The question is which thickness of a film with (001) faces brings the mean nearest-neighbour distance of Al2O3 (C2/m) to 1.751 Å, within 0.001 Å. Calculations with PBEsol in VASP answer it. The set of possible settings is limited to 5.5, 10.9, 16.4 and 21.9 Å.

First setting: 16.4 Å. Result: 1.774 Å.

That is too high. The direction is not yet clear, so a second run follows at 5.5 Å. It gives 1.751 Å. At 5.5 Å, the result is 1.751 Å. This meets the target of 1.751 Å. The search took two runs.